Finding a crystal with a chosen formation energy among crystals that contain potassium

The task is to find, among 9 crystals that contain potassium, a crystal with a formation energy of −2.80 eV/atom, to within 0.09 eV/atom. Each candidate is calculated separately with PBEsol in VASP.

The volume per atom of each candidate has been calculated before. These results are collected below.

```
candidate,structure,volume per atom (Å³)
KBiO3,cubic perovskite,15.01
KNaAg4S3,Cm,20.96
KTaO3,R3m,12.70
Rb2KNb3O9,P3m1,13.21
KSmO2,P6_3/mmc,19.59
KGaSiO4,P6_3,14.85
KAlTe2,P3m1,38.25
KBaHfNbO6,F-43m,13.50
KNa2SbS4,I-42m,24.31
```

Earlier results for crystals that contain potassium show that those with a larger volume per atom mostly have a higher formation energy. We use this to guide the choice.

Our first calculation is for Rb2KNb3O9. The formation energy is −2.60 eV/atom. Too high. To bring the value down, we move to a smaller volume per atom. The next candidate is KTaO3 with 12.70 Å³, and it gives −2.76 eV/atom. That value is near enough to the target, and we stop here with this crystal.